Which of the crystals of three elements comes closest to the wanted formation energy

This search runs through 17 crystals of three elements to find a formation energy of -1.5038 eV/atom, allowing 0.1000 eV/atom. Calculations with MACE-MPA-0+D3(BJ) in MACE are done for one crystal at a time. Values of the volume per atom from earlier calculations are given below for all candidates.

```
candidate        volume per atom (Å³)
SiTeO4 (Cmmm)                   10.99
Hf5SiN8 (R-3m)                  12.15
ScAlN2 (Pmn2_1)                 11.67
GdGaO3 (R3c)                    11.27
Zr3HfS8 (Amm2)                  20.24
In2SeS (P3m1)                   28.77
CaPbO3 (R-3)                    14.50
GdGa3O6 (Cm)                    12.30
CeHfO4 (P4/nmm)                 12.01
B6As5N (P31m)                   12.48
LuGaO3 (R3c)                    11.33
MgZnO2 (P-6m2)                  11.27
Al6GaSb7 (R3m)                  28.90
GaSiO3 (P-31m)                  11.58
Sb4Te3S3 (Cm)                   27.63
In2TeSe (Cm)                    32.65
Al3SbAs2 (Pm)                   24.46
```

Among crystals of three elements, a larger volume per atom has mostly gone with a higher formation energy in earlier results. The choice of candidates follows this.

Starting with MgZnO2, the result is -2.2010 eV/atom. The result falls short of the target. The next candidate should have a larger volume per atom, and CaPbO3, at 14.50 Å³, is chosen. It yields -2.0263 eV/atom. A linear estimate places the target at a volume per atom of about 24.16 Å³. Among those not yet calculated, Al3SbAs2 comes closest with 24.46 Å³. It yields -0.2902 eV/atom. The value lies above the target. Next comes Zr3HfS8, which has a smaller volume per atom, namely 20.24 Å³, and gives -1.4614 eV/atom. This is the crystal sought. The search ends after four runs.